The task for LiScBi2O7 (C2) is to find the share of O replaced by N that brings its lattice parameter c to 5.3802 Å, within 0.0010 Å, using PBEsol calculations in SIESTA. Runs can be done at 0, 4.76, 7.14 and 14.29 % only.

The search starts at 0 %, which gives 5.3710 Å. Since the opening run already used the extreme setting and fell short, the search can only move one way from here. Running 4.76 % next: 5.3796 Å. Close enough to 5.3802 Å. Done after two runs.